**A search of crystals of space group P3m1 that contain tin by volume per atom**

There are 10 crystals of space group P3m1 that contain tin to choose from. The target is a volume per atom of 23.3 Å³, with a tolerance of 0.6 Å³. The candidates are calculated one after another with PBEsol in GPAW.

The mean atomic mass does not need to be calculated. The table lists it for every candidate.

| candidate | mean atomic mass (u) |
|---|---|
| AuSn2SbTe5 | 132.7 |
| Si5Ge4Sn3 | 65.6 |
| Si5Sn3C4 | 45.4 |
| CdSnTeS | 97.7 |
| Si2Ge4SnPb | 84.1 |
| PtSi5SnC5 | 42.9 |
| Si4Sn5C7 | 49.4 |
| Fe6Si3Ge2Sn | 56.9 |
| Ge2Sn5C3 | 77.5 |
| Hf4PtSnC4 | 107.6 |

The choice of candidate follows earlier results. For crystals of space group P3m1 that contain tin, the mean atomic mass and the volume per atom mostly rise together. The first crystal to be calculated is Fe6Si3Ge2Sn. It gives 13.7 Å³. Since the value is too low, the search moves to a higher mean atomic mass. The next candidate is CdSnTeS, with 97.7 u. It gives 32.2 Å³. From the last two results, a straight line points to a mean atomic mass near 78.1 u. Among those left, Ge2Sn5C3 has the closest value, 77.5 u. The calculation gives 20.1 Å³. A straight line through the last two results puts the target at a mean atomic mass of about 82.8 u. Of the remaining candidates, Si2Ge4SnPb comes nearest, with 84.1 u. It gives 25.5 Å³. After four runs, no matching crystal was found. The search rule and the earlier results set the expected mean atomic mass between 77.5 u and 84.1 u. However, no untried candidate has a mean atomic mass in this interval. The nearest result belongs to Si2Ge4SnPb, with a value of 25.5 Å³.